For HfO2 (rutile), we look for the thickness of a film with (001) faces at which the electron affinity comes to 2.036 eV, allowing a deviation of 0.010 eV. Each run uses PBE in VASP 6.6.1. Calculations are available only at the following settings: 4.9, 8.1, 11.3 and 14.6 Å.

To start, we try 4.9 Å, which gives 2.229 eV. Here the first result is too high, and it came from an extreme setting. That leaves settings on one side only. Taking 8.1 Å next, we obtain 2.037 eV. That value lies close enough to the target of 2.036 eV, and the search stops after two runs.